### Determination of the strain along [0001] under uniaxial stress that sets the transverse strain of Si7Ge (R3m)

Target: a transverse strain of 0.292 % for Si7Ge (R3m), within 0.050 %. Variable: strain along [0001] under uniaxial stress. Method: PBEsol in VASP 6.6.1. The settings at which a run can be performed are -3, -1.5, +1.5 and +3 %, and no intermediate values are available.

At +3 %, the first calculation yields -0.499 %. The current value is too low. Since a crystal that is stretched in one direction usually shrinks across it, the next run moves to +1.5 %, which gives -0.260 %. Fitting a straight line to the last two results puts the target near -2.0 %. The run is made at -1.5 %, the nearest available setting, and gives 0.281 %. This meets the target of 0.292 % within the tolerance, and the search is complete after three runs.

The table that follows summarizes every run, in the order in which it was made.

| strain (%) | transverse strain (%) |
|---|---|
| 3 | -0.499 |
| 1.5 | -0.260 |
| -1.5 | 0.281 |